Using PET-MAD-S 1.6 in UPET, the biaxial strain in the (11-20) plane was adjusted from run to run to bring the volume per atom of MgTe (wurtzite) to 34.7 Å³, within 0.1 Å³. The available settings are limited to 0, +0.8, +1.6 and +2.4 %.

A first calculation at 0 % returns 33.8 Å³. The value so far is too low. Since stretching a crystal usually gives it more volume, the next run used +1.6 %, which gave 34.4 Å³. A straight line through the last two runs reaches the target at about +2.40 %. The nearest available setting is +2.4 %, which gives 34.7 Å³. The value is accepted, being within the tolerance, and the search ends.